Calculations with PBEsol in GPAW 26.7.0 are carried out at several settings of strain along [111] under uniaxial stress in order to determine where the mean nearest-neighbour distance of ZnO (zinc blende) reaches 1.9668 Å, within 0.0007 Å. Runs can be carried out at -3, -1.5, 0, +1.5 and +3 % only.

Starting at 0 %, the value obtained is 1.9707 Å. The present value is too high. As stretching a crystal usually moves its atoms apart, the appropriate next setting is -3 %. The calculation at this setting gives 1.9632 Å.

A straight line through the last two runs reaches the target at about -1.6 %. The nearest available setting is -1.5 %, which gives 1.9665 Å. The deviation from 1.9668 Å is within the tolerance. The search is therefore complete after three runs.